Target: a density of 8.2 g/cm³ within 0.3 g/cm³, among 12 crystals of the Cu3Au type that contain rhodium. Each candidate was calculated individually with PBE using CP2K. The candidates and their known values of mean atomic mass are given in the table below.

```
candidate	mean atomic mass (u)
Rh3Ge	95.34
RhRu3	101.53
HfRh3	121.81
In3Rh	111.84
Al3Rh	45.96
RhIr3	169.89
Ta3Rh	161.44
Rh3Ru	102.45
Ga3Rh	78.02
NbRh3	100.41
TaRh3	122.42
Rh3Ir	125.24
```

Earlier results for crystals of the Cu3Au type that contain rhodium show that those with a higher mean atomic mass mostly have a higher density. This trend guided the choice of candidates.

The first candidate is HfRh3, with a density of 13.2 g/cm³. Since the value exceeds the target, Ga3Rh was taken next because of its lower mean atomic mass of 78.02 u. The result is 8.3 g/cm³. This crystal meets the criterion, and the search stops here.